At what biaxial strain in the (0001) plane does the Fermi velocity of Ti2CN (R-3m) come to 5.92 ×10⁵ m/s, within 0.01 ×10⁵ m/s? To answer this, we ran calculations with PBEsol in SIESTA 5.4.2 at a sequence of settings. Our runs are restricted to 0, +1, +2 and +3 %, which means any answer must come from among these points.

At 0 %, the first calculation returned 6.18 ×10⁵ m/s.

Since the first result was too high and had come from a setting at the edge of the range, every remaining candidate lay on a single side of it. The search moved to +2 %, and this run gave 6.01 ×10⁵ m/s.

From a linear estimate based on the last two runs we expected the target at about +3.1 %, so we ran at +3 %, the closest setting available, and obtained 5.92 ×10⁵ m/s.

The result matches the target of 5.92 ×10⁵ m/s within the tolerance, and with three runs made the search was finished.